Searching among crystals of space group Pmm2 that contain germanium for a crystal with a given formation energy

Here I look among 11 crystals of space group Pmm2 that contain germanium for one with a formation energy of -0.62 eV/atom within 0.03 eV/atom, calculating each candidate in turn with LDA in GPAW. Earlier calculations give the volume per atom of each candidate, as listed below.

```json
[
  {"candidate": "ZrSiGe2", "volume per atom (Å³)": 19.0},
  {"candidate": "ZrNbSiGe", "volume per atom (Å³)": 16.7},
  {"candidate": "SiGe2Sn", "volume per atom (Å³)": 24.2},
  {"candidate": "SiGe7", "volume per atom (Å³)": 21.9},
  {"candidate": "Ge3SnPb4", "volume per atom (Å³)": 31.7},
  {"candidate": "TiVGe2", "volume per atom (Å³)": 14.4},
  {"candidate": "Ge7Sn", "volume per atom (Å³)": 23.6},
  {"candidate": "ZrTiSiGe", "volume per atom (Å³)": 16.3},
  {"candidate": "SiGeSn2", "volume per atom (Å³)": 26.8},
  {"candidate": "SiGe2Pb", "volume per atom (Å³)": 25.3},
  {"candidate": "ZrHfSiGe", "volume per atom (Å³)": 17.5}
]
```

Earlier results for crystals of space group Pmm2 that contain germanium show that those with a larger volume per atom mostly have a higher formation energy. I use this to choose the next candidate.

The first candidate is SiGe7. Its formation energy is 0.01 eV/atom. The value is too high, so the next candidate is ZrTiSiGe, with a smaller volume per atom of 16.3 Å³. It yields -0.62 eV/atom. The result is within the tolerance, so this is the crystal I wanted.